Selecting from crystals that contain osmium by density of states near the Fermi level

Which of 13 crystals that contain osmium has a density of states near the Fermi level of 0.807 states/eV per atom, within 0.020 states/eV per atom? We calculate the density of states near the Fermi level for one candidate at a time, with r2SCAN in the unnamed plane-wave code.

The table below shows the volume per atom for each candidate, taken from earlier calculations.

| candidate | volume per atom (Å³) |
|---|---|
| BaSrOsO4 (I4mm) | 14.48 |
| MnCoOsSi (F-43m) | 12.11 |
| Ta4Fe2IrOs (R-3m) | 15.43 |
| Ba2AlOsSe6 (Fm-3m) | 25.19 |
| ThOs2Si2 (I4/mmm) | 17.42 |
| LiOsPb2O6 (Fm-3m) | 12.28 |
| Ba2NaOsO6 (Fm-3m) | 14.18 |
| ThOs2 (cubic Laves) | 18.98 |
| SrCdOsO4 (I4mm) | 13.22 |
| OsB2 (Pmmn) | 9.15 |
| LuOs3B2 (P6/mmm) | 13.10 |
| YOs2Si2 (I4/mmm) | 16.68 |
| OsRe3 (Pm-3n) | 14.74 |

We draw on earlier results for crystals that contain osmium. In these, a larger volume per atom mostly means a higher density of states near the Fermi level. That steers the choice.

The first candidate is OsB2. Its density of states near the Fermi level comes out as 0.184 states/eV per atom. The result lies below the target. The next candidate needs a larger volume per atom. We take ThOs2 (18.98 Å³) and get 0.810 states/eV per atom. This crystal meets the target. No further calculation is needed.